**Which of the crystals of space group P-3m1 has the wanted Debye temperature**

Using PET-OMAD-S in UPET 0.3.1, we calculate the Debye temperature of candidates from a set of 12 crystals of space group P-3m1, one at a time, until one lies within 10.00 K of 224.02 K.

We already know the mean atomic mass of all candidates. Here it is:

\begin{tabular}{lr}
\hline
candidate & mean atomic mass (u) \\
\hline
Al3CoRh2 & 57.6 \\
NbAl2Ru3 & 75.0 \\
Hf4Ta2CN5 & 96.5 \\
Li13Ge5 & 25.2 \\
GaIn2S3 & 65.9 \\
Pd3Si2 & 75.1 \\
Sc3Ni2Pt & 74.6 \\
BaCd2As2 & 102.4 \\
BaCd2Sb2 & 121.1 \\
Ca3Cd2Hg & 90.9 \\
YIn2N3 & 60.1 \\
Y3ZnTl2 & 123.5 \\
\hline
\end{tabular}

We can use a trend from earlier results here. For crystals of space group P-3m1, those with a higher mean atomic mass mostly have a lower Debye temperature. The search begins with Y3ZnTl2. Its Debye temperature is 192.08 K. The value is below the target, so we go to a lower mean atomic mass. BaCd2Sb2, with 121.1 u, gives 150.91 K. The result for BaCd2Sb2 breaks the rule of thumb, a reminder that the mean atomic mass is not the only factor. The search continues. To bring the result up, we choose BaCd2As2, whose mean atomic mass of 102.4 u is lower. Its result is 223.94 K. This crystal meets the target of 224.02 K within the tolerance, so we stop after three runs.